### Selecting from crystals that contain gallium by elastic constant C13

Which of 10 crystals that contain gallium has an elastic constant C13 of 93 GPa, within 4 GPa? We compute the elastic constant C13 one candidate at a time with SevenNet-l3i5+D3(BJ) in SevenNet.

From earlier calculations, the candidates have the following formation energies:

```
candidate  structure  formation energy (eV/atom)
GaInSeS        P-6m2                      -0.585
Al2GaInO6         R3                      -2.398
AlGaSbAs         R3m                      -0.226
Sc4GaN5         R-3m                      -1.731
ScGaIn4N6         P3                      -0.391
Ga3SbO6           R3                      -1.653
GaInP2          P3m1                      -0.256
GaAlAs2         P3m1                      -0.369
GaInCu2O4      P-3m1                      -1.203
GaInTe2        P-6m2                      -0.287
```

Earlier results show that, for crystals that contain gallium, the elastic constant C13 is mostly lower when the formation energy is higher. This guides which candidate comes next.

Starting with Al2GaInO6, the elastic constant C13 comes out as 113 GPa.

Above the target, hence Sc4GaN5 next, whose formation energy of -1.731 eV/atom is higher. Result: 110 GPa.

Too high. Next is GaInCu2O4, with the higher formation energy of -1.203 eV/atom, giving 112 GPa.

With GaInCu2O4, the value went the wrong way, which shows that the formation energy is not the only factor. We go on. Since the value is too high, we pick ScGaIn4N6 with its higher formation energy (-0.391 eV/atom) and obtain 91 GPa.

This lies close enough to the target of 93 GPa, which makes this crystal the answer.